Finding the right biaxial strain in the (010) plane for a chosen density in TaWN2 (Pmm2)

The task is to find the biaxial strain in the (010) plane at which TaWN2 (Pmm2) has a density of 15.69 g/cm³, within 0.02 g/cm³, using PBEsol calculations in the unnamed plane-wave code. The search is confined to -0.5, 0, +0.5 and +1 %, as these are the only settings at which runs can be made.

The search opens at 0 %, with a result of 15.79 g/cm³. It is well established that stretching a crystal usually lowers its density. Given that the current value is too high, +1 % is the natural next choice, and it yields 15.57 g/cm³. A straight line through the last two runs reaches the target at about +0.45 %. The nearest available setting is +0.5 %, which gives 15.68 g/cm³. With that, the target of 15.69 g/cm³ is met within the tolerance after three runs.